This search covers 11 crystals that contain zinc. The goal is a minimum direct gap of 2.85 eV, within 0.10 eV. Each candidate is calculated in turn with PBEsol in VASP.

The following values of the mean nearest-neighbour distance were calculated earlier. There is one per candidate.

| candidate | structure | mean nearest-neighbour distance (Å) |
|---|---|---|
| Zn3CdO4 | R-3m | 2.17 |
| Zn3CdSn2O8 | Imm2 | 2.06 |
| ZnPb4Te4Se | R3m | 3.03 |
| Lu2ZnO4 | I4/mmm | 2.00 |
| Zn2HgTe3 | P3m1 | 2.66 |
| Mg5ZnO6 | P31m | 1.97 |
| Mg2ZnO3 | Immm | 2.10 |
| ZnPtF6 | R-3m | 1.97 |
| Cs6ZnSnSe6 | Cm | 2.90 |
| Zn8Se5S3 | R3m | 2.38 |
| Zn2CdTe2S | Cm | 2.47 |

Among crystals that contain zinc, a larger mean nearest-neighbour distance usually goes with a smaller minimum direct gap. The search uses this to pick the next candidate.

The search starts with ZnPb4Te4Se. The result is 0.61 eV.

This is too low. So a crystal with a smaller mean nearest-neighbour distance is next: Zn8Se5S3, with 2.38 Å. It gives 1.31 eV.

The value is too low. The next crystal, Mg5ZnO6, has a smaller mean nearest-neighbour distance of 1.97 Å. The result is 2.91 eV.

The search is complete after three runs. This crystal meets the target.